Among 9 crystals that contain sulfur, one is sought whose formation energy is -1.1514 eV/atom, within 0.0300 eV/atom. Each candidate is calculated in turn, using PBE in SIESTA.

The candidates and their known values of mean atomic mass are shown below.

```
candidate	mean atomic mass (u)
MoSO (Cmmm)	48
Nb2GaCoS2 (Pm)	63
Sn6SeS5 (C2/m)	79
Ag2S (Cmcm)	83
BaBeS2 (P3m1)	53
Ge2SeS (Pmm2)	64
InCuSO (Pmm2)	57
Hg5TeSeS3 (R3m)	131
PdPt2S3 (Cmc2_1)	99
```

For crystals that contain sulfur, a higher mean atomic mass mostly goes with a higher formation energy. The search uses this as a guide.

1. Ag2S is the first candidate. Its formation energy is -0.0474 eV/atom.
2. This lies above the target. A crystal with a lower mean atomic mass is tried next: BaBeS2, at 53 u. The result is -1.0005 eV/atom.
3. On a straight line through the last two points, the target lies at a mean atomic mass of about 48 u. MoSO, with 48 u, is nearest among those left. Its result is -1.1379 eV/atom.

This is the crystal that was looked for. The search ends here.